Using SevenNet-0 in SevenNet 0.13.0, I looked for the share of Si replaced by Sn at which the lattice parameter a of SiO2 (P6_322) equals 5.4476 Å to within 0.0300 Å. The settings available to me were limited to 0, 25, 50, 75 and 100 %.

I began with 0 %, which gives 5.1112 Å. Because I had started at an extreme setting and fallen short, there was only one direction left to go. I moved to 25 % and obtained 5.2462 Å.

I moved the right way but fell short, so next came 50 %, which gives 5.4283 Å. This is within the tolerance, so the search is over.